### Selection of a crystal by maximum zone-centre phonon frequency without LO shift from crystals that contain nickel

This search looked for a crystal among 10 crystals that contain nickel whose maximum zone-centre phonon frequency without LO shift came to 283.5 cm⁻¹ within 7.0 cm⁻¹, calculating each candidate in turn with PET-OMat-S in UPET 0.3.1.

The following table gives the mean nearest-neighbour distance of the candidates, as found in earlier calculations.

\begin{tabular}{lrr}
\hline
candidate & structure & mean nearest-neighbour distance (Å) \\
\hline
Fe2Ni2PdIr3 & Pmm2 & 2.5992 \\
NiCu & P4/mmm & 2.5062 \\
NiPd & P-3m1 & 2.5306 \\
In3NiAg & P3m1 & 2.7360 \\
Mn3Ni3Sn2 & P4mm & 2.6437 \\
Co7NiSi8 & R3 & 2.3117 \\
FeNiPtMo & P4mm & 2.5991 \\
In2Ni2Bi & P3m1 & 2.6819 \\
MnNi3 & Cu3Au type & 2.5148 \\
CoNiSi2 & P4/mmm & 2.4138 \\
\hline
\end{tabular}

Since earlier results for crystals that contain nickel had mostly paired a larger mean nearest-neighbour distance with a lower maximum zone-centre phonon frequency without LO shift, this relation was used to pick the next candidate.

The search started with FeNiPtMo, for which the result was 243.5 cm⁻¹. A result that low called for a smaller mean nearest-neighbour distance. The next candidate, NiPd, with a mean nearest-neighbour distance of 2.5306 Å, gave 265.8 cm⁻¹. A linear estimate through the last two results suggested a mean nearest-neighbour distance near 2.4762 Å. The nearest remaining candidate, NiCu at 2.5062 Å, yielded 280.8 cm⁻¹. This crystal met the tolerance, and the search stopped after three runs.